In this example we search among 16 crystals that contain gallium. The goal is a formation energy of −0.845 eV/atom, within 0.100 eV/atom. We run MACE-MPA-0 calculations in MACE 0.3.16, one candidate after another.

Before we start, let us look at what is known. Earlier calculations provide the volume per atom of each candidate. The table lists them.

```
candidate            volume per atom (Å³)
Al3GaIn2P6 (Cm)                    22.599
YGa3Pt (I-4m2)                     18.327
Sc2Al4GaInO12 (P-1)                10.695
GaIn3SbP3 (R3m)                    27.319
Ga3Ru5 (Cmmm)                      14.107
LaGa3B4O12 (R32)                   10.222
GaInCdSe4 (P222)                   29.082
GaInSb2 (P4/mmm)                   26.476
AlGa2BAs4 (Pm)                     21.223
Ga2Ni3Sb2 (C2/m)                   17.244
Al2GaIn3Sb4As2 (C2)                24.517
AgGaS2 (P3m1)                      19.543
Ta4GaSe8 (F-43m)                   22.460
GaNi4CuSe8 (F-43m)                 19.210
Ti2GaCuO6 (R3)                     10.557
GaInSbAs (P222_1)                  29.827
```

Earlier work on crystals that contain gallium gives us a hint. If the volume per atom is larger, the formation energy is mostly higher as well. We follow this hint when choosing. First we calculate GaIn3SbP3. The result is −0.195 eV/atom. The result is above what we want. We turn to Ta4GaSe8, which has a smaller volume per atom of 22.460 Å³. Its calculation gives −0.781 eV/atom. This crystal is the one we wanted. The search ends after two runs.